We want to find the biaxial strain in the (001) plane at which TiNb2VO8 (Cm) has a mean nearest-neighbour distance of 1.8805 Å, give or take 0.0008 Å. To find it, we run PBEsol calculations in the unnamed code. The available settings are limited to -2.4, -1.6, -0.8 and 0 %.

We start at 0 % and get 1.8920 Å. Our current value is too high, and stretching a crystal usually moves its atoms apart. The search therefore moves to -1.6 %, which gives 1.8808 Å. This is close enough to the target, and no further runs are needed.